Screening crystals of four elements for a target band gap

In this example we search 11 crystals of four elements for one with a band gap of 2.12 eV, within 0.10 eV. Each candidate's band gap is calculated in turn with RPBE in Quantum ESPRESSO 7.5. Before these calculations, the crystal structures were relaxed with a different method, r2SCAN.

The table below lists the mean atomic mass of each candidate, which is already known.

| candidate | mean atomic mass (u) |
|---|---|
| ZrTi6TaSi8 (Pmm2) | 49 |
| ScAl2InAs4 (P4/mmm) | 64 |
| ZrNb2CN2 (I4/mmm) | 53 |
| Ga2In4Sb3As3 (C2) | 99 |
| Hf2SnPbO6 (Amm2) | 78 |
| Al8In2Sb5P5 (Cm) | 60 |
| ZrPtP2Cl2 (P2/m) | 70 |
| Sr2CaMoO6 (Fm-3m) | 41 |
| Mg2SiSnN4 (C2) | 31 |
| Mg2Zn3Cd3O8 (Pm) | 44 |
| HfTiSi2O8 (P2) | 34 |

In earlier results for crystals of four elements, the mean atomic mass and the band gap mostly move in opposite directions, with a higher mean atomic mass going with a smaller band gap. This tells us which candidate to pick. We begin with ScAl2InAs4, which gives a band gap of 0.00 eV. That is too low, so we pick a crystal with a lower mean atomic mass: Mg2SiSnN4, whose mean atomic mass is 31 u. It gives 2.34 eV. The last two results define a straight line that reaches the target at a mean atomic mass of about 34 u. HfTiSi2O8, with 34 u, is the closest of the remaining crystals, and it gives 2.62 eV. With HfTiSi2O8, we have moved away from the target despite the rule of thumb. The mean atomic mass alone does not decide the result, and we carry on searching. We are above the target, so we go to Mg2Zn3Cd3O8, whose mean atomic mass is higher at 44 u. This gives 0.72 eV. Fitting a straight line to the last two results, we expect the target near a mean atomic mass of 37 u. We try Sr2CaMoO6, the nearest remaining candidate at 41 u, and get 2.17 eV. This is within the tolerance, so this crystal is the one we were looking for.